Which biaxial strain in the (0001) plane brings the density of MoP (WC type) to 7.26 g/cm³, within 0.01 g/cm³? Calculations with PBE, done in VASP, settle this. Runs are possible only at -2.25, -1.5, -0.75 and 0 %.

The search starts at -0.75 %. The result is 7.33 g/cm³. Result so far: too high. From physics, stretching a crystal usually lowers its density. The search therefore continues with 0 %, which gives 7.25 g/cm³. The result is close enough to the target. No further run is needed. Interpolation between the runs puts exactly 7.26 g/cm³ at about -0.094 %.